Searching crystals that contain iron for a chosen maximum atomic spin moment

This search goes through 10 crystals that contain iron to find one whose maximum atomic spin moment is 2.781 μB, within 0.040 μB. Candidates are run one at a time with revTPSS in VASP. Before these calculations, the structures had been relaxed with r2SCAN. The table below lists the density of states near the Fermi level of every candidate, as known from earlier calculations.

\begin{tabular}{lr}
\hline
candidate & DOS within 0.2 eV of the Fermi level (states/eV per atom) \\
\hline
Fe3Ni3Pt2 (P-4m2) & 0.887 \\
MnFeCo2Ni4 (Pmm2) & 0.797 \\
Fe2CoNi3Pt2 (Pmmm) & 0.568 \\
Fe2NiPt (Pmmm) & 0.637 \\
Fe3Co3Pt2 (P-4m2) & 0.865 \\
Sc2FeRuO6 (R3) & 0.446 \\
Fe3Co2Ni (P-3m1) & 1.212 \\
MnFe2CoPt2 (P4/mmm) & 0.492 \\
Fe4Co5Ni (P4/mmm) & 0.722 \\
Fe3Pd3Pt2 (P-4m2) & 0.820 \\
\hline
\end{tabular}

For crystals that contain iron, earlier results suggest that the maximum atomic spin moment is mostly smaller when the density of states near the Fermi level is higher. The choice of candidates follows this trend.

First up is Fe3Co3Pt2, with a result of 2.893 μB. That is too high, so the next candidate has a higher density of states near the Fermi level: Fe3Ni3Pt2, with 0.887 states/eV per atom. It gives 2.935 μB. Here the rule of thumb fails: the result for Fe3Ni3Pt2 lies further from the target. The density of states near the Fermi level is only part of the picture, and the search continues. Since the value is too high, we pick Fe3Co2Ni, whose density of states near the Fermi level is higher at 1.212 states/eV per atom. The calculation gives 2.817 μB. That settles it after three runs: this crystal is the one we were looking for.